Which of 11 point defects in crystals that contain titanium has a change in volume per atom of -1.5 %, to within 0.1 %? The change in volume per atom is calculated for one candidate at a time, with rev-vdW-DF2 in VASP 6.6.1. The table below lists the distance to the site's neighbours of every candidate, taken from earlier calculations.

```
candidate   crystal structure                                              defect  mean distance to neighbours (Å)
TiMoTe3Se                P3m1                          Nb-doped, cell of 24 atoms                           2.7799
TiMoTeS3                 P3m1                          Sb-doped, cell of 24 atoms                           2.4965
Zr2TiVS8                P-3m1                          As-doped, cell of 36 atoms                           2.5812
TiTe2               CdI2 type  5.56% Bi, −1.6% biaxial strain in the (0001) plane                           2.9154
TiPtTe2Se2                 Pm                           P-doped, cell of 24 atoms                           2.4545
HfTiSe2S2                P2/m                          Al-doped, cell of 24 atoms                           2.4991
TiS3                   P2_1/m                          Hf-doped, cell of 32 atoms                           2.5987
TiWTe2Se2               P-6m2                           S-doped, cell of 24 atoms                           2.4158
Ti                     P6/mmm                                            11.1% Sc                           2.9017
TiMoTe4                 P-6m2                          Sc-doped, cell of 24 atoms                           2.8544
ZrTiTeSe3                  Pm                          Al-doped, cell of 24 atoms                           2.6353
```

To guide the choice, we rely on earlier results for point defects in crystals that contain titanium: where the distance to the site's neighbours is larger, the change in volume per atom is mostly larger as well.

For Nb-doped TiMoTe3Se, the first candidate, the calculated change in volume per atom is 0.2 %.

Since the value is too high, we try Hf-doped TiS3, whose distance to the site's neighbours is smaller at 2.5987 Å. The result is 1.4 %.

Contrary to the rule of thumb, Hf-doped TiS3 takes us further from the target. Clearly the distance to the site's neighbours does not decide everything, but we carry on. To bring the value down, we pick a crystal with a smaller distance to the site's neighbours: S-doped TiWTe2Se2, at 2.4158 Å. This gives -1.5 %.

This is the crystal we were looking for, so the search stops here.